The aim was to find the biaxial strain in the (0001) plane for which the minimum direct gap of Sn4SeS7 (P3m1) equals 0.69 eV within 0.02 eV. All runs used LDA in SIESTA 5.4.2. The crystal structures had previously been relaxed with PBE+D3(BJ). Calculations are available only at the following settings: -1.2, 0, +1.2 and +2.4 %.

At −1.2 %, the calculation gives 1.14 eV.

Since the initial calculation was performed at the extreme setting and already exceeded the target, the search could continue in one direction only. The setting 0 % was examined next and yielded 1.08 eV.

Since the last step was in the correct direction but insufficient, we continued to +1.2 %, which gives 1.00 eV.

The value approached the target but did not reach it. A run further along, at +2.4 %, gives 0.69 eV.

This agrees with the target of 0.69 eV within the tolerance, and the search ends after four runs.